Search over 9 crystals of space group P-3m1 for a Young's modulus of 160.8 GPa within 9.0 GPa. Method: MACE-MPA-0 in MACE 0.3.16, one candidate per run.

From earlier calculations, the candidates have the following volumes per atom.

```
candidate,volume per atom (Å³)
Sn6SeS5,25.56
Rb3Cr2AgO8,18.71
ZrHfTaO6,10.89
CsKI2,53.05
YGa2N3,11.35
Ti4Al2CO,13.41
SrCd2P2,24.35
Cd6SeS5,21.32
WMo2N3,9.95
```

Earlier results for crystals of space group P-3m1 show that those with a larger volume per atom mostly have a lower Young's modulus. This guides the choice.

Start with YGa2N3: 109.4 GPa. Below the target, so a smaller volume per atom is needed: WMo2N3, at 9.95 Å³, gives 556.4 GPa. To come down, the search turns to a larger volume per atom: ZrHfTaO6 (volume per atom 10.89 Å³) yields 241.7 GPa. Result: none found. The results so far and the search rule place the wanted volume per atom between 10.89 Å³ and 11.35 Å³, but no untried candidate lies in that range. Closest: YGa2N3, with 109.4 GPa.